We look for a crystal with an effective electron mass of 0.55 mₑ, within 0.02 mₑ. There are 10 crystals with the rock-salt structure to choose from. Each candidate is calculated on its own, with AM05 in SIESTA. Here is the band gap for each candidate, taken from earlier calculations.

| candidate | band gap (eV) |
|---|---|
| PbS | 0.424 |
| CsF | 5.436 |
| CaO | 3.557 |
| KF | 6.185 |
| CaTe | 1.623 |
| BaTe | 2.050 |
| SrTe | 2.015 |
| AgBr | 0.878 |
| SrO | 3.229 |
| PbTe | 0.805 |

We use a trend from earlier results. In crystals with the rock-salt structure, a larger band gap usually comes with a larger effective electron mass. The first candidate is SrTe. The calculation gives 0.30 mₑ. The value is below the target. So the next crystal should have a larger band gap. CsF has 5.436 eV, and it gives 0.41 mₑ. The result is too low, so we go to a larger band gap. The next candidate is KF (band gap 6.185 eV). We get 0.55 mₑ. This is the crystal we were looking for.